## Biaxial strain in the plane normal to [111] required for a given band gap in CsPbCl3 (cubic perovskite)

The search determines the biaxial strain in the plane normal to [111] at which the band gap of CsPbCl3 (cubic perovskite) reaches 1.78 eV to within 0.01 eV, using PBEsol calculations in the unnamed code. The runs are restricted to 0, +0.5, +1, +1.5 and +2.5 %.

Run one, at +0.5 %, gives 1.81 eV. The result exceeds the target, and a single run fixes no direction, so a trial at +1.5 % is made, giving 1.78 eV. The target of 1.78 eV is thus met within the tolerance.